# The pressure required for a given volume per atom of MoSi2 (I4/mmm)

The volume per atom of MoSi2 (I4/mmm) depends on the pressure. The setting at which it reaches 12.65 Å³, within 0.06 Å³, is located here by calculations with PBEsol in the unnamed code. It should be understood that results can be obtained solely at -1, 0, 9, 15 and 30 GPa.

The search begins at 0 GPa, where the value obtained is 13.27 Å³. The value obtained so far is too high. Since pressure lowers the volume per atom, the next run is made at 9 GPa, which gives 12.77 Å³.

Although the change moved toward the target, it fell short, so the search proceeds further, to 30 GPa. The result there is 11.90 Å³. With the target between the values found at 9 GPa and 30 GPa, the search continues at 15 GPa, which gives 12.49 Å³. The search ends without a setting that satisfies the tolerance. The closest result, 12.77 Å³, belongs to 9 GPa. The target of 12.65 Å³ lies between the results for 9 GPa and 15 GPa, and a straight line between them meets it at about 11.6 GPa.